The band gap of crystals of space group P3m1 and the search for a match

Among 15 crystals of space group P3m1, we seek one whose band gap is 2.39 eV, within 0.10 eV. Calculations with HSE06 in VASP 6.6.1 check the candidates one at a time. These calculations start from structures that were already relaxed with PBE.

One property is known from the start: the mean atomic mass. The table lists it for every candidate.

```
candidate    mean atomic mass (u)
RuWN2                          78
K2Mg2SbP                       47
Al3Ga3SbP5                     47
GaIn2SbP2                      81
MgZnCdTe3                      97
MgZn2O3                        34
CsLiSO                         47
Mg2ZnCdO4                      36
MgZn2Te3                       90
Zn3TeSeS                       72
HgCdSe2                       118
Ga2AsP                         61
AlBSbP                         48
YAl2InN4                       39
Zn5HgTe4Se2                   100
```

Earlier results give a useful hint, at least for crystals of space group P3m1. The mean atomic masses and band gaps mostly move in opposite directions. So a candidate with a higher mean atomic mass likely has a smaller band gap.

We start with RuWN2. The result is 0.00 eV. Too low. MgZn2O3 has a lower mean atomic mass, namely 34 u, so it comes next. It gives 2.83 eV. A linear estimate points to a mean atomic mass near 41 u. The nearest remaining candidate is YAl2InN4, with 39 u. Its result is 2.47 eV. That matches the target of 2.39 eV. The search ends here, after three runs.